Which of 12 crystals of space group R3m that contain platinum has a Debye temperature of 298.43 K, within 3.00 K? Candidates are run in turn with EAM in LAMMPS. Earlier calculations give the following values of mean nearest-neighbour distance for the candidates.

| candidate | mean nearest-neighbour distance (Å) |
|---|---|
| Cu2AgPt | 2.601 |
| Fe2Co2Pt | 2.524 |
| FeNiPdPt | 2.559 |
| CoCu2Pt | 2.554 |
| NiCu2Pt | 2.541 |
| CoNi2Pt | 2.503 |
| Fe3Ni3Pt | 2.509 |
| AlCoPt2 | 2.654 |
| AlCu3Pt | 2.598 |
| CoNi2Pt2 | 2.545 |
| Ni4PdPt2 | 2.555 |
| Co2NiPt | 2.513 |

In earlier results for crystals of space group R3m that contain platinum, mean nearest-neighbour distances and Debye temperatures mostly moved in opposite directions: a larger mean nearest-neighbour distance, a lower Debye temperature. This trend guides the selection here.

The first candidate is Co2NiPt. Its Debye temperature comes out as 309.87 K. The result is too high. NiCu2Pt, with a larger mean nearest-neighbour distance (2.541 Å), follows and gives 278.97 K. A straight line through the two latest points meets the target near a mean nearest-neighbour distance of 2.523 Å, so Fe2Co2Pt (2.524 Å) is chosen. Result: 286.52 K. Result of three runs: the target of 298.43 K was not reached. According to the data collected and the rule used to choose candidates, the wanted crystal should have its mean nearest-neighbour distance between 2.513 Å and 2.524 Å. No untried candidate lies in that interval. The nearest value was 309.87 K, for Co2NiPt.